This section finds, by PBEsol calculations in VASP, the strain along [010] under uniaxial stress at which the uniaxial stress of SrV2P4O14 (P-1) comes within 0.10 GPa of -0.63 GPa. Calculations are available only at -1.5, -0.75, +0.75 and +1.5 %.

The first run, at +1.5 %, gives 1.62 GPa.

The result is too high. The next setting, +0.75 %, was taken on the side indicated by the fact that more stretching needs more tensile stress. It gave 0.79 GPa.

A straight line through the last two runs reaches the target at about -0.53 %. The nearest available setting is -0.75 %, which gives -0.67 GPa.

The target is reached at -0.75 % (-0.67 GPa) in three runs.